For TiSe2 (single layer), the share of Ti replaced by Zr is sought at which the mean nearest-neighbour distance equals 2.56 Å within 0.01 Å. The search uses MACE-MPA-0+D3(BJ) as implemented in MACE. Runs may be carried out at 0, 25, 50, 75 and 100 %, and at no other settings.

Starting at 50 % yields 2.60 Å.

This is above the target, and a single run does not show which way to move, so a second run is made at 25 %. It gives 2.58 Å.

The change was in the right direction but too small. A run further along, at 0 %, gives 2.56 Å.

This is within tolerance of the target, so the search ends here.